**Dependence of the band gap of Sb2TeSe2 (single layer) on the biaxial strain in its plane**

The aim is to find the biaxial strain in its plane at which the band gap of Sb2TeSe2 (single layer) reaches 0.397 eV, within 0.020 eV. Calculations with LDA in CP2K are used to answer this. Calculations are available only at the settings -1.5, 0, +1.5 and +3 %.

The search begins at 0 %, where the result is 0.690 eV.

Since the result is too high and its dependence on the setting is not yet known, a second calculation is made at -1.5 %, giving 0.822 eV.

The last two results, joined by a straight line, point to about +3.3 %. Since the nearest available setting is +3 %, the next run is made there. It gives 0.399 eV.

That result is within the tolerance, and the search is complete after three runs.